## Screening lead-doped crystals that contain carbon by substitution energy

Among 9 lead-doped crystals that contain carbon, we look for one with a substitution energy of 4.694 eV ± 0.200 eV. Candidates are calculated one by one with PET-MAD-S 1.6 in UPET. The table lists the change in volume per atom of each candidate, taken from earlier calculations.

| candidate | crystal structure | defect | change in volume (%) |
|---|---|---|---|
| Sc6In2CN | Fm-3m | Pb-doped, cell of 40 atoms | 0.0 |
| HfTi2CN2 | Imm2 | Pb-doped, cell of 30 atoms | 3.8 |
| SiSnC2 | I-42d | Pb-doped, cell of 32 atoms | 0.8 |
| TaNbC2 | Pmma | Pb-doped, cell of 32 atoms | 2.2 |
| Ti2Nb2CN3 | I4/mmm | Pb-doped, cell of 32 atoms | 2.8 |
| Al4C3 | C2/m | Pb-doped, +1.2% biaxial strain in the (11-20) plane, cell of 28 atoms | 2.1 |
| VAlC2 | R3m | Pb-doped, cell of 28 atoms | 3.3 |
| HfTiCN | R3m | Pb-doped, cell of 28 atoms | 2.7 |
| ZrHfCN | P4/mmm | Pb-doped, cell of 32 atoms | 2.3 |

In earlier results on lead-doped crystals that contain carbon, the substitution energy was mostly higher for those with a larger change in volume per atom. This trend guides the choice.

1. The first calculation, for Pb-doped TaNbC2, gives a substitution energy of 7.132 eV.
2. Since the value exceeds the target, we pick Pb-doped SiSnC2, with a smaller change in volume per atom of 0.8 %. Its result is 1.684 eV.
3. The last result is below the target, so Pb-doped Al4C3 follows, whose change in volume per atom of 2.1 % is larger. It yields 4.732 eV.

This is the crystal the search was looking for. It took three runs.